Search over biaxial strain in the (001) plane for a target strain normal to the plane in Mg2ZnCdSeS3 (Cm)

For Mg2ZnCdSeS3 (Cm), we vary the biaxial strain in the (001) plane until the strain normal to the plane matches 3.3 % within 0.3 %. All runs use LDA in CP2K. The available settings are limited to -2.4, -1.2, +1.2 and +2.4 %.

The first run, at +2.4 %, gives −3.5 %. We know that a crystal that is stretched in a plane usually gets thinner across it. As the present value is too low, the search continues with −1.2 % and obtains 1.6 %. A linear estimate from the last two runs places the target near −2.4 %. We run the closest available setting, −2.4 %, and obtain 3.2 %. The search therefore ends after three runs, since the result falls within the tolerance.

The following table collects every run from this section, in the order of execution.

```
strain (%)  normal strain (%)
2.4                      −3.5
−1.2                      1.6
−2.4                      3.2
```